We want the strain along [110] under uniaxial stress that brings the volume per atom of PbCl2 (fluorite) to 28.52 Å³, allowing 0.02 Å³ either way. Calculations with r2SCAN in VASP 6.6.1 settle this. The workflow supports runs at -3, -1.5, 0, +1.5 and +3 % and at no other settings.

Our first run is at 0 % and gives 28.60 Å³.

The value so far is too high. Since stretching a crystal usually gives it more volume, the next setting to try is -1.5 %, which gave 28.51 Å³.

We have our answer: -1.5 %, with a result of 28.51 Å³. That took two runs.

Between the runs, an interpolation puts exactly 28.52 Å³ at roughly -1.33 %.